**Adjusting the biaxial strain in the (001) plane to set the band gap of Al2GaInN4 (Cm)**

For Al2GaInN4 (Cm), the aim was to find the biaxial strain in the (001) plane at which the band gap came to 2.252 eV, to within 0.006 eV. This was done by calculations with r2SCAN, using GPAW. The crystal structures had been relaxed beforehand with PBEsol. Only the settings -2, -1, 0, +1 and +2 % were open to calculation.

The first run, at 0 %, gave 2.214 eV. The value was too low. Since one run alone did not indicate the direction, a second one followed at -2 %, giving 2.249 eV. This lay within the tolerance of the target, and the search ended there after two runs.